To determine which of 12 crystals of 5 elements has a band gap of 2.527 eV (tolerance 0.100 eV), successive PBEsol calculations were performed in VASP 6.6.1, one candidate at a time.

The mean nearest-neighbour distance of each candidate, as obtained in earlier calculations, appears in the table below.

| candidate | structure | mean nearest-neighbour distance (Å) |
|---|---|---|
| ZrHfTiGeO8 | I-4 | 1.8675 |
| Zn3CuSiSn3P8 | C2 | 2.3322 |
| Ba2SrAl3Si3H3 | R3 | 2.1310 |
| Sc2AlInSi4O14 | C2 | 1.7086 |
| NaHfTiBiO6 | F-43m | 2.1125 |
| CdCu4HgSi2Se8 | Pm | 2.3685 |
| LaTiAlPbO6 | F-43m | 2.0682 |
| Mn2NiCuBiSb | Pmm2 | 2.5650 |
| Ti2TaNbV4Si8 | Amm2 | 2.5588 |
| Mg2ZnHgSe2S2 | Amm2 | 2.4396 |
| Ga4B2SbAsP4 | C222 | 2.2400 |
| Hf4ZnAl2Ga4Ag | P-1 | 2.7199 |

Earlier data for crystals of 5 elements suggest that the mean nearest-neighbour distance and the band gap vary in opposite directions: where the mean nearest-neighbour distance is larger, the band gap is mostly smaller. The choice of candidates followed this pattern.

The first candidate, Mn2NiCuBiSb, gave a band gap of 0.000 eV. The result lies below the target. The next candidate, NaHfTiBiO6, has a smaller mean nearest-neighbour distance (2.1125 Å) and gave 1.262 eV. With the result below the target, the search moved to ZrHfTiGeO8, whose mean nearest-neighbour distance is smaller at 1.8675 Å, and obtained 3.210 eV. Joining the last two results by a straight line gives a mean nearest-neighbour distance of approximately 1.9534 Å for the target. The candidate nearest to this, LaTiAlPbO6 (2.0682 Å), returned 2.543 eV. As the value lies within the tolerance, this is the crystal sought, found after four runs.